The search looked for a band gap of 2.5 eV, within 0.2 eV, among 12 crystals of two elements. Each candidate was calculated in turn in VASP at the r2SCAN+D3(BJ) level. The calculations used structures previously relaxed with r2SCAN.

Each candidate's mean atomic mass had been known before the search and is given here.

| candidate | mean atomic mass (u) |
|---|---|
| Sn3N4 (I-43d) | 59 |
| LiHg3 (P6_3/mmc) | 152 |
| Sb2O3 (Pccn) | 58 |
| InTe (Immm) | 121 |
| AlN (zinc blende) | 20 |
| GeO2 (P4_12_12) | 35 |
| SiC (P3m1) | 20 |
| Ba2N (R-3m) | 96 |
| LaGa2 (Imma) | 93 |
| MgO (rock salt) | 20 |
| ZnTe (zinc blende) | 96 |
| Ca2N (R-3m) | 31 |

The search was guided by a trend seen earlier for crystals of two elements: where the mean atomic mass was higher, the band gap was mostly smaller. The first candidate was Sn3N4, whose band gap came out as 0.6 eV. A candidate with a lower mean atomic mass was needed because the result was too low. AlN, with 20 u, gave 3.9 eV. A straight line through the last two results put the target at a mean atomic mass of about 37 u. Of the remaining candidates, GeO2 came nearest, at 35 u, and it gave 4.1 eV. Contrary to the rule of thumb, GeO2 gave a value further from the target. The mean atomic mass alone did not decide the outcome. To bring the value down, Sb2O3 was calculated next, its mean atomic mass being 58 u and thus higher. The result was 2.5 eV. This was the crystal sought, and the search ended after four runs.